**A search for a wanted band gap among crystals that contain indium**

The question is which of 9 crystals that contain indium has a band gap of 0.5 eV, within 0.1 eV. The band gap is calculated for one candidate at a time, with PBEsol+D3 in GPAW 26.7.0. The following table gives one known value per candidate, the mean atomic mass.

\begin{tabular}{lrr}
\hline
candidate & structure & mean atomic mass (u) \\
\hline
GaInAsP & P3m1 & 72.61 \\
AlIn2Sb2As & I-4m2 & 95.84 \\
Al3InO6 & R3 & 29.18 \\
InTe & C2/m & 121.21 \\
GaInAsP & I2\_12\_12\_1 & 72.61 \\
GaInS2 & P-6m2 & 62.17 \\
GaInN2 & Pmn2\_1 & 53.14 \\
InN & rock salt & 64.41 \\
GaIn2P3 & I-4m2 & 65.38 \\
\hline
\end{tabular}

Earlier results for crystals that contain indium show a pattern. Those with a higher mean atomic mass mostly have a smaller band gap. This guides our choice among them.

InN is the first candidate. It gives a band gap of 0.1 eV. This is below the target. A lower mean atomic mass should help. GaInN2 has a mean atomic mass of 53.14 u, and its result is 0.4 eV. This crystal meets the target within the tolerance. No further candidates are needed.